### Selection of a crystal from films that contain niobium for a set density of states near the Fermi level

The question addressed was which of 12 films that contain niobium would have a density of states near the Fermi level of 0.56 states/eV per atom with a tolerance of 0.01 states/eV per atom. Calculations with PBE in Quantum ESPRESSO 7.5 were performed on one candidate at a time. The table below gives the mean nearest-neighbour distance of every candidate, as known from previous calculations.

<table>
<tr><th>candidate</th><th>crystal structure</th><th>film</th><th>mean nearest-neighbour distance (Å)</th></tr>
<tr><td>NbMo2(0001)</td><td>CdI2 type</td><td>8.4 Å</td><td>2.612</td></tr>
<tr><td>NbP(11-20)</td><td>WC type</td><td>6.7 Å</td><td>2.482</td></tr>
<tr><td>ZrNb3C4(11-20)</td><td>R-3m</td><td>4.8 Å</td><td>2.183</td></tr>
<tr><td>TiNbN2(11-20)</td><td>P-6m2</td><td>8.9 Å</td><td>2.078</td></tr>
<tr><td>TaNbC2(11-20)</td><td>P-6m2</td><td>9.2 Å</td><td>2.166</td></tr>
<tr><td>NbMnP2(10-10)</td><td>P-3m1</td><td>5.7 Å</td><td>2.393</td></tr>
<tr><td>TiNbCN(11-20)</td><td>R3m</td><td>4.6 Å</td><td>2.089</td></tr>
<tr><td>NbN(11-20)</td><td>NiAs type</td><td>10.4 Å</td><td>2.134</td></tr>
<tr><td>Ti3NbAl2C2(11-20)</td><td>P3m1</td><td>6.1 Å</td><td>2.217</td></tr>
<tr><td>Ti3NbN4(110)</td><td>P4/mmm</td><td>8.6 Å</td><td>2.073</td></tr>
<tr><td>NbGe2(0001)</td><td>P6_222</td><td>11.4 Å</td><td>2.635</td></tr>
<tr><td>Ta5NbC6(010)</td><td>C2/m</td><td>9.5 Å</td><td>2.172</td></tr>
</table>

In earlier results for films that contain niobium, crystals whose mean nearest-neighbour distance was larger mostly also had a higher density of states near the Fermi level. Candidates were chosen with this in mind. NbN(11-20) was calculated first, and its density of states near the Fermi level was found to be 0.41 states/eV per atom. The value lay below the target, so the search moved to a larger mean nearest-neighbour distance. For NbMnP2(10-10), with 2.393 Å, the calculation gave 0.63 states/eV per atom. To lower the result, a candidate with a smaller mean nearest-neighbour distance was selected, namely Ti3NbAl2C2(11-20) (2.217 Å). It gave 0.66 states/eV per atom. The value for Ti3NbAl2C2(11-20) departed from the target rather than approaching it, indicating that factors other than the mean nearest-neighbour distance were involved. As the value exceeded the target, the next candidate was TaNbC2(11-20), whose mean nearest-neighbour distance was smaller at 2.166 Å. The result was 0.56 states/eV per atom. This result identified the crystal that had been sought, after four runs.